Calculations with VASP at the HSE06 level are applied to 9 crystals that contain zinc, one at a time, to find a crystal whose minimum direct gap is 3.30 eV within 0.08 eV. Before these calculations, all structures were relaxed using r2SCAN+rVV10. For all candidates the mean atomic mass is available in advance, as the following table shows.

```
candidate,structure,mean atomic mass (u)
Zn2CdSn3O6,P4mm,57.9
ZnCdPb2O4,P4mm,82.0
Zn2GeSn3O6,P4mm,54.6
ZnS,Cmcm,48.7
ZnSeO4,I4_1/a,34.7
ZnWO4,I4_1/a,52.2
ZnSn4S5,I4/mmm,70.1
ZnPbO2,P4mm,76.1
ZnSe,P4/nmm,72.2
```

Earlier results for crystals that contain zinc show that those with a higher mean atomic mass mostly have a smaller minimum direct gap, and this trend guided the choice of candidates.

The first candidate is ZnSn4S5, whose minimum direct gap comes out as 1.15 eV. Since the target is undershot, the next candidate is ZnSeO4, whose mean atomic mass is lower at 34.7 u, and it returns 4.53 eV. The linear estimate points to a mean atomic mass of about 47.6 u, and among the crystals still available ZnS, at 48.7 u, lies closest. It gives 3.27 eV. The crystal thus satisfies the requirement, and the search concluded after three runs.